Minimum direct gap among crystals of two elements

Here the candidates are 13 crystals of two elements, and the target is a minimum direct gap of 5.1 eV within 0.3 eV. We compute it with PBE0@PBE in GPAW for one crystal at a time. Each crystal structure was first relaxed with PBEsol, and the calculations started from these geometries.

The following table gives the known mean atomic mass of each candidate.

| candidate | structure | mean atomic mass (u) |
|---|---|---|
| LiI | rock salt | 66.92 |
| Li2O | antifluorite | 9.96 |
| CO2 | P4_32_12 | 14.67 |
| Si3Sn2 | Cm | 64.33 |
| Ge3N4 | Fd-3m | 39.13 |
| NaC | I4_1/acd | 17.50 |
| BeO | P4_2/mnm | 12.51 |
| CdTe | wurtzite | 120.00 |
| InS | Pnnm | 73.44 |
| Na2Se | antifluorite | 41.65 |
| CO2 | P3_121 | 14.67 |
| Ta2O5 | Cmmm | 63.13 |
| Ru2Si3 | Pbcn | 57.28 |

In earlier work on crystals of two elements, crystals with a higher mean atomic mass mostly had a smaller minimum direct gap. We rely on this trend, within crystals of two elements, to pick the next candidate.

For CO2 (P3_121), the first crystal we calculate, the minimum direct gap is 9.6 eV. The value exceeds the target. Next is Ta2O5, with a higher mean atomic mass, namely 63.13 u. The calculation gives 5.2 eV. We have found the crystal we were looking for, after two runs.